The task is to find, among 11 crystals of four elements, a crystal whose formation energy is -1.9771 eV/atom within 0.0600 eV/atom. I run PBE in GPAW for one candidate after another. I list the known mean atomic mass for each candidate here.

```
candidate   structure  mean atomic mass (u)
Zr4HgGeC2       P-6m2                    83
Cr2W2PN3         P3m1                    68
SrTiCuO4         I4mm                    38
BaSrCd4Sb4       P2/m                   116
Na2BiSbO4          C2                    55
Nb2GaAsS4       P-3m1                    57
Ba2WTeO8          I-4                    60
Ba2ZrHfS6       P-3m1                    74
MgZnCdTe3        P3m1                    97
Sc3GaIn2N6       P3m1                    43
MgZnAl4Se8      F-43m                    59
```

For crystals of four elements, a higher mean atomic mass has mostly gone with a higher formation energy in earlier results, and this guides my choice.

I start with BaSrCd4Sb4. The calculation gives -0.5320 eV/atom.

I need a lower value, so I go to a crystal with a lower mean atomic mass. For Cr2W2PN3, with 68 u, I get -0.2523 eV/atom.

With Cr2W2PN3 I am further from the target than before, against the rule of thumb. Mean atomic mass is not all that matters here, and I keep searching. I need a lower value, so I go to a crystal with a lower mean atomic mass. For SrTiCuO4, with 38 u, I get -1.9889 eV/atom.

The result for SrTiCuO4 is -1.9889 eV/atom, which meets the target. I stop here after three runs.